### Selecting a crystal by density from a set of crystals that contain carbon

Consider 10 crystals that contain carbon. Using MACE-MPA-0 in MACE 0.3.16, we calculate the density candidate by candidate until one reaches 11.20 g/cm³ within 0.40 g/cm³. We begin with the mean atomic mass, already known for each candidate and collected in the table.

| candidate | mean atomic mass (u) |
|---|---|
| LiC (I4_1/acd) | 9 |
| HfNb3C4 (Pmmn) | 63 |
| TiNbW2C4 (Pmm2) | 70 |
| Hf5TiC2N4 (P-3m1) | 85 |
| TiTa2CN2 (Pm) | 75 |
| AlGaW4C2 (P-6m2) | 107 |
| ZrCdSeC (P3m1) | 74 |
| TiTaNb2C4 (P2/m) | 58 |
| CaCN2 (P6_3/mmc) | 20 |
| Mn3Ga2Fe3C2 (P-4m2) | 50 |

To guide the choice, we use what earlier results for crystals that contain carbon show, namely that a higher mean atomic mass usually comes with a higher density. First we calculate TiTaNb2C4 and obtain a density of 8.69 g/cm³. This is too low, so we turn to a crystal with a higher mean atomic mass: TiTa2CN2, whose mean atomic mass is 75 u. It gives 10.95 g/cm³. With this result the search ends, since the crystal matches the target of 11.20 g/cm³.